Target: a density of states near the Fermi level of 0.59 states/eV per atom, with a tolerance of 0.01 states/eV per atom. Candidates: 8 films with (110) faces that contain lead. Each is calculated in turn with PBE in VASP 6.6.1. The table below lists the mean nearest-neighbour distance for each candidate, taken from earlier calculations.

```
candidate	crystal structure	film	mean nearest-neighbour distance (Å)
Mg4CdPb(110)	–	10 Å, Cd at the surface	2.9404
GePb(110)	zinc blende	6.8 Å	2.7996
KPb2(110)	–	11 Å, Pb at the surface	3.2785
In3Pb2Te5(110)	–	11 Å, Pb at the surface	3.0756
LiPb(110)	CsCl type	9.9 Å	3.0668
AgPb(110)	CsCl type	15.5 Å	3.0776
MgPb(110)	P4/mmm	7.8 Å	3.2189
Mg3Cd2Pb(110)	–	8 Å, Pb at the surface	2.9923
```

Among films with (110) faces that contain lead, a larger mean nearest-neighbour distance has mostly gone with a higher density of states near the Fermi level in earlier results, and this guides which candidate we try. Candidate one: Mg4CdPb(110). Result: 0.54 states/eV per atom. Because the result is too low, Mg3Cd2Pb(110) is calculated next. Its mean nearest-neighbour distance of 2.9923 Å is larger, and it yields 0.33 states/eV per atom. Mg3Cd2Pb(110) does not follow the rule of thumb: its result lies further from the target. Other things besides the mean nearest-neighbour distance matter, and the search continues. Because the result is too low, AgPb(110) is calculated next. Its mean nearest-neighbour distance of 3.0776 Å is larger, and it yields 0.46 states/eV per atom. A straight line through the last two results puts the target at a mean nearest-neighbour distance of about 3.1629 Å. Of the remaining candidates, MgPb(110) comes closest, with 3.2189 Å, and gives 0.59 states/eV per atom. This is the crystal we were looking for, so the search ends here.